Which of 9 crystals of space group R-3m has a Debye temperature of 329 K, within 9 K? We answer this by calculating candidates one by one with PBEsol in the unnamed plane-wave code. Earlier calculations provide the volume per atom of each candidate, and we list these values here.

| candidate | volume per atom (Å³) |
|---|---|
| Sc2AsSe | 19.8 |
| TaNb3P4 | 15.8 |
| LiInTe2 | 26.3 |
| Li5Zr2 | 19.2 |
| CuAgSn | 18.8 |
| NaBiSe2 | 26.4 |
| HfGe5N8 | 10.6 |
| KInSe2 | 26.8 |
| TiTaGe2 | 17.1 |

The choice is guided by a trend seen in earlier results for crystals of space group R-3m: a larger volume per atom mostly comes with a lower Debye temperature.

The first candidate is Li5Zr2, and its Debye temperature comes out as 276 K. Since the result is too low, we move to TiTaGe2, whose volume per atom of 17.1 Å³ is smaller. Its result is 312 K. A straight line through the last two results puts the target at a volume per atom of about 16.1 Å³. Of the remaining candidates, TaNb3P4 comes nearest with 15.8 Å³, and it gives 447 K. A search of this kind can end without a result, and this one did. The rule that steered the search, together with the values already obtained, places the wanted volume per atom between 15.8 Å³ and 17.1 Å³. None of the remaining candidates lies in that interval, and the closest result, 312 K, belonged to TiTaGe2.